Ba2YCu3O8 (P4/mmm): matching a target mean nearest-neighbour distance by varying the pressure

The question was at which pressure the mean nearest-neighbour distance of Ba2YCu3O8 (P4/mmm) reached 2.10 Å, within 0.01 Å. We answered it with MACE-MPA-0 calculations in MACE. Runs were possible only at 0, 2, 4 and 8 GPa.

The first run was at 2 GPa. It gave 2.13 Å. Pressure usually brings the atoms closer together. The value so far was too high, so this fixed the side to search. We ran 4 GPa and obtained 2.12 Å. The linear estimate from the last two runs was about 8.0 GPa. The nearest setting we could use was 8 GPa. There the value was 2.10 Å. That fell within the tolerance. No further run was needed.